**Tuning the mean nearest-neighbour distance of CoSi (P2_13) by share of Si replaced by Ge**

The question is at which share of Si replaced by Ge the mean nearest-neighbour distance of CoSi (P2_13) reaches 2.3126 Å, within 0.0030 Å. It is answered by calculations with vdW-DF-cx in SIESTA 5.4.2. At settings other than 0, 25, 50, 75 and 100 %, no runs could be done.

Starting at 50 %, one obtains 2.3347 Å. Being too high, the result calls for a change of setting whose direction is not yet known. The run at 0 % gives 2.3142 Å. With 2.3142 Å at 0 %, the target of 2.3126 Å is met.